Which biaxial strain in the (001) plane gives CoSi2 (fluorite) a density of 4.92 g/cm³? A deviation of up to 0.01 g/cm³ is accepted. The density is calculated with PW91 in Quantum ESPRESSO. The available settings are -1.2, 0, +1.2 and +2.4 %. No others can be computed.

The first run, at 0 %, gives 4.96 g/cm³. Current value: too high. Because stretching a crystal usually lowers its density, we move to +1.2 %. Result: 4.92 g/cm³. That is within the tolerance, so no further run is needed. Total: two runs.